At which share of Se replaced by S does the mean nearest-neighbour distance of WMoSe4 (single layer) reach 2.5196 Å, within 0.0070 Å? We answer this with calculations using Stillinger-Weber in LAMMPS. Runs can be done at 0, 37.5, 62.5, 75 and 100 %, and at no other setting.

The first run, at 75 %, gives 2.4061 Å.

The value is below the target. With only one run we cannot tell which way to move, so we try 37.5 %. The result is 2.4440 Å.

The last step went the right way but not far enough. The next run is further on, at 0 %. It gives 2.5172 Å.

No further runs are needed, because this value is within the tolerance. In total, the search took three runs.